### Solving for the biaxial strain in the (0001) plane at which NbWTeSe3 (P3m1) reaches a target in-plane stress

The target is an in-plane stress of 3.3 GPa for NbWTeSe3 (P3m1), within 0.4 GPa. The setting to vary is the biaxial strain in the (0001) plane. Each run uses rev-vdW-DF2 in VASP. The available settings are -2, -1, +1 and +2 %. No others can be used.

The first run is at −2 %. It gives −3.9 GPa.

The value so far is too low. We know that more stretching needs more tensile stress. The next setting is therefore −1 %. It gives −1.9 GPa.

The linear estimate from the last two runs is about +1.6 %. We run the nearest setting, +2 %. The result is 3.4 GPa.

Target reached: at +2 %, the value is 3.4 GPa. The search needed three runs.